Task: find the biaxial strain in the (001) plane at which MnPO4 (Cmcm) has a strain normal to the plane of 1.9 % ± 0.2 %, using SevenNet-0 in SevenNet. Calculations are limited to the settings -2, -1, +1 and +2 %.

Starting point: -1 %, giving 0.9 %. The value so far is too low. Since a crystal that is stretched in a plane usually gets thinner across it, the next setting is -2 %, which gives 2.0 %. That meets the target 1.9 % within the tolerance. Search complete after two runs. Exactly 1.9 % would require about -1.91 %, by interpolation between the runs.